Among 10 crystals that contain silicon, I looked for one with a band gap of 6.1 eV to within 0.2 eV. The calculations were done with rSCAN in Quantum ESPRESSO, one candidate at a time. I should mention that the geometries were relaxed with PBE before these calculations were done.

The table below gives the known mean atomic mass of each candidate.

| candidate | structure | mean atomic mass (u) |
|---|---|---|
| WSi2 | I4/mmm | 80.0 |
| ZnSiO3 | R32 | 28.3 |
| MgSiO3 | R32 | 20.1 |
| Ti2Si2SN4O | Cm | 25.6 |
| Ni2Pt2MoSi4 | P3m1 | 79.5 |
| CoSi | P2_13 | 43.5 |
| Zr3Co2WSi3 | Amm2 | 73.3 |
| SiO2 | P3_221 | 20.0 |
| SiO2 | P6_222 | 20.0 |
| Ta2NbVSi4 | Pmmm | 77.3 |

In earlier results for crystals that contain silicon, the ones with a higher mean atomic mass were mostly the ones whose band gap was smaller, and that guided the order of the search. I started with Zr3Co2WSi3, which gave 0.0 eV. Since the result is below the target, I moved to a lower mean atomic mass and took SiO2 (P6_222) (20.0 u), which gave 6.0 eV. That matches the target of 6.1 eV within the tolerance, so this is the crystal I was looking for. It took two runs to find it.